Calculations with r2SCAN in GPAW 26.7.0 serve to establish the pressure at which ScAl3 (Cu3Au type) attains a mean nearest-neighbour distance of 2.7938 Å, within 0.0050 Å. The available runs are restricted to the settings 0, 4, 8 and 12 GPa.

Starting at 0 GPa, the calculation returns 2.8907 Å. As the current value is too high and pressure usually brings the atoms closer together, the search moves to 4 GPa. The result there is 2.8531 Å.

A linear estimate from the last two runs places the target near 10.3 GPa. The closest setting available, 12 GPa, yields 2.7924 Å. With this result the target of 2.7938 Å is met within the tolerance, and the search ends.